Which of 15 crystals of space group Pmm2 has an effective electron mass of 0.18 mₑ, within 0.04 mₑ? The candidates were calculated one at a time with r2SCAN in VASP to answer this. The geometries were taken from an earlier relaxation with PBE. The table below lists the minimum direct gap of each candidate, as known from earlier calculations.

\begin{tabular}{lr}
\hline
candidate & minimum direct gap (eV) \\
\hline
BaSrHfTiO6 & 2.959 \\
Al3In3AsP5 & 1.713 \\
KScHf2O6 & 3.769 \\
ZrTiGe2O6 & 2.515 \\
BaZr2SnO6 & 3.466 \\
AlGaSbP & 0.655 \\
Hf3SnO8 & 3.213 \\
LaTaPb2O6 & 2.413 \\
Mg2CdHgSe4 & 1.367 \\
KHf2BiO6 & 3.645 \\
B4P3N & 0.906 \\
SrSn2PbO6 & 2.513 \\
NbPb2BiO6 & 2.160 \\
Ba2SrZr3O9 & 3.992 \\
HfWO5 & 0.301 \\
\hline
\end{tabular}

Among crystals of space group Pmm2, a larger minimum direct gap has mostly gone along with a larger effective electron mass in earlier results, which served as a guide in this search.

The search begins with BaZr2SnO6, which gives an effective electron mass of 0.79 mₑ.

Being too high, the result leads to NbPb2BiO6, a candidate with a smaller minimum direct gap of 2.160 eV. Its calculation gives 0.57 mₑ.

The value is too high, which points to a crystal with a smaller minimum direct gap, and Mg2CdHgSe4, whose minimum direct gap is 1.367 eV, yields 0.14 mₑ.

This crystal meets the target within the tolerance and ends the search.